Using PBE in CP2K 2026.2, we go through 9 crystals that contain sodium one at a time, looking for a Young's modulus of 8.4 GPa within 2.0 GPa.

Earlier calculations give us the volume per atom of every candidate, listed below.

```
candidate,structure,volume per atom (Å³)
Na2TaNbO6,P4/m,12.1
NaSnSb,P4/nmm,34.4
NaInF4,R-3m,13.6
CsNaCl2,R-3m,33.1
CsNaPb2F6,R3,21.2
Na3AuO,Pm-3m,19.7
Na2BrCl,P4/mmm,25.8
Na3LiH4,Pm-3m,12.9
NaScF4,R-3m,12.7
```

Among crystals that contain sodium, a larger volume per atom mostly goes with a lower Young's modulus, according to earlier results. That helps us pick the next candidate. Starting with NaScF4, we get 74.7 GPa. Above the target, so we choose Na3AuO, whose volume per atom of 19.7 Å³ is larger, and obtain 50.0 GPa. A linear estimate from the last two results points to a volume per atom of roughly 31.5 Å³. The closest remaining candidate is CsNaCl2, at 33.1 Å³, which gives 19.8 GPa. Too high, so we move to a larger volume per atom and try NaSnSb (34.4 Å³), which gives 7.3 GPa. So this is the crystal we wanted, and the search ends here.